### The minimum direct gap of crystals that contain germanium and the search for a target value

This section describes a search among 12 crystals that contain germanium for a minimum direct gap of 1.10 eV, allowing 0.06 eV. Candidates are calculated one at a time with GLLB-SC in GPAW. Before these calculations, the structures were relaxed with a different method, rVV10. As a guide, the following table lists the known mean atomic mass of each candidate.

```json
[
  {"candidate": "CdGe2Br6", "structure": "P-3m1", "mean atomic mass (u)": 81.90},
  {"candidate": "Sc2Ge2S5", "structure": "P-3m1", "mean atomic mass (u)": 43.94},
  {"candidate": "Ge2Sb2Te5", "structure": "P-3m1", "mean atomic mass (u)": 114.09},
  {"candidate": "Ge2As2Te5", "structure": "P-3m1", "mean atomic mass (u)": 103.68},
  {"candidate": "GeSb4Te7", "structure": "P-3m1", "mean atomic mass (u)": 121.07},
  {"candidate": "Ge4Sn4Te9S3", "structure": "P1", "mean atomic mass (u)": 100.50},
  {"candidate": "GeBi4Te7", "structure": "P-3m1", "mean atomic mass (u)": 150.15},
  {"candidate": "Ge2TeSe", "structure": "Pmc2_1", "mean atomic mass (u)": 87.96},
  {"candidate": "Ge3Sn3Te3SeS2", "structure": "Cm", "mean atomic mass (u)": 91.66},
  {"candidate": "ScGe2SbTe5", "structure": "P3m1", "mean atomic mass (u)": 105.55},
  {"candidate": "GeS", "structure": "Pnma", "mean atomic mass (u)": 52.34},
  {"candidate": "GeSnS2", "structure": "Pmc2_1", "mean atomic mass (u)": 63.86}
]
```

We know from earlier results that, within crystals that contain germanium, a higher mean atomic mass usually comes with a smaller minimum direct gap, and we let this guide the choice.

For Ge2Sb2Te5, the first candidate, the calculation yields 0.71 eV. Since the value is too low, we choose Ge2As2Te5, which has a lower mean atomic mass of 103.68 u. The calculation yields 0.68 eV. With Ge2As2Te5 the value moves away from the target, which shows that the mean atomic mass is not the only factor. We carry on with the search. To raise the value, the next candidate is Ge3Sn3Te3SeS2, with a lower mean atomic mass, namely 91.66 u. Its result is 0.93 eV. From a straight line through the two latest results, the target should be near a mean atomic mass of 83.49 u. The nearest candidate left is CdGe2Br6, at 81.90 u, with a result of 3.72 eV. A straight line through the last two results puts the target at a mean atomic mass of about 91.07 u. Of the candidates left, Ge2TeSe comes nearest, at 87.96 u, and it gives 1.06 eV. This crystal therefore meets the target of 1.10 eV within the tolerance, and the search ends after five runs.